**Finding the pressure that gives WMoO6 (P4cc) a chosen density**

We want to find the pressure at which WMoO6 (P4cc) has a density of 6.272 g/cm³, give or take 0.020 g/cm³. To do so, we run calculations with PBEsol in VASP. The calculations can only be carried out at a fixed set of settings, namely 0, 2.5, 5 and 7.5 GPa.

The first run, at 5 GPa, gives 6.141 g/cm³.

It is known that pressure raises the density. Because the result obtained so far is too low, the next run uses 7.5 GPa, and it yields 6.270 g/cm³. This is close enough to the target of 6.272 g/cm³, so the search stops after two runs.